We seek, among 8 crystals with the zinc-blende structure, one with a lattice parameter a of 5.9985 Å (tolerance 0.0600 Å). Candidates are calculated one by one with PBE+D4 in VASP. For every candidate the mean atomic mass is known in advance:

| candidate | mean atomic mass (u) |
|---|---|
| BP | 20.89 |
| AuW | 190.41 |
| CuI | 95.22 |
| HgSe | 139.78 |
| HgTe | 164.09 |
| CdTe | 120.00 |
| BeTe | 68.31 |
| BeSe | 43.99 |

In earlier results for crystals with the zinc-blende structure, the mean atomic mass and lattice parameter a mostly rise together, a higher mean atomic mass going with a larger lattice parameter a. This shapes the choice. Candidate 1 is BeTe, with a lattice parameter a of 5.5963 Å. The value is too low. Moving to a higher mean atomic mass, CuI (95.22 u) gives 5.9733 Å. This is the crystal we were looking for, so the search ends here.